Among 13 crystals that contain chlorine, a crystal with a longitudinal speed of sound within 0.100 km/s of 4.299 km/s is sought. Each candidate is calculated in turn with PBEsol, using SIESTA.

The mean atomic mass of each candidate is already known and is listed below.

```
candidate,structure,mean atomic mass (u)
Li6BrClO2,P4/mmm,19
Ag2BrCl,R-3m,83
NaCl,rock salt,29
Cs2NaYCl6,Fm-3m,59
Ca2PCl,R-3m,37
Rb2PtCl6,Fm-3m,64
CsNa3Cl4,Pm-3m,43
Cs2YAgCl6,Fm-3m,68
KICl2,R-3m,59
KCl,rock salt,37
Li4AgCl5,I4/mmm,31
Cs3NaCl4,Pm-3m,70
Sr2H2BrCl,P4mm,49
```

The choice is guided by earlier results for crystals that contain chlorine, in which a higher mean atomic mass mostly coincides with a lower longitudinal speed of sound.

Starting with Ag2BrCl, the result is 3.213 km/s. This is too low, so a crystal with a lower mean atomic mass is next: Rb2PtCl6, with a mean atomic mass of 64 u. It gives 2.559 km/s. Against the rule of thumb, the value for Rb2PtCl6 departs from the target. The mean atomic mass is therefore only a partial guide, and the search continues. Being below the target, this calls for a lower mean atomic mass. Ca2PCl, at 37 u, gives 5.380 km/s. Joining the last two results by a straight line gives about 47 u as the mean atomic mass for the target. Sr2H2BrCl, with 49 u, is nearest among those left and gives 4.243 km/s. The crystal matches the target value 4.299 km/s within the tolerance, which ends the search.